For MoP (WC type), the share of P replaced by C is varied until the lattice parameter a comes within 0.0200 Å of 3.0365 Å, with each setting calculated in VASP at the r2SCAN level. Runs are restricted to the settings 0, 33.3, 66.7 and 100 %.

At 100 %, a value of 2.9148 Å is obtained in the first run. The first run was made at the extreme setting of the range, and the value obtained there was too low. Only settings on one side remain, so 33.3 % is run next. It gives 3.1461 Å. A straight line through the last two runs reaches the target at about 65 %. The nearest available setting, 66.7 %, is used next and gives 3.0457 Å. The target is thereby met within the tolerance, so no further runs are made.

The runs described in this section are collected below in the sequence in which they were made.

```
share replaced (%)   a (Å)
100                 2.9148
33.3                3.1461
66.7                3.0457
```